Goal: a transverse strain of -0.409 % ± 0.040 % for AlGa2As2P (P3m1), by varying the strain along [0001] under uniaxial stress. Calculations: PBE, the unnamed code. Runs can be made at -2.4, -1.2, +1.2 and +2.4 % only.

First, at -2.4 %, the result is 0.466 %.

The value is too high. Since a crystal that is stretched in one direction usually shrinks across it, the next setting is +1.2 %, which gives -0.209 %.

Drawing a straight line through the last two results gives roughly +2.3 %. The closest setting, +2.4 %, yields -0.402 %.

The target of -0.409 % is met within the tolerance, and the search stops here.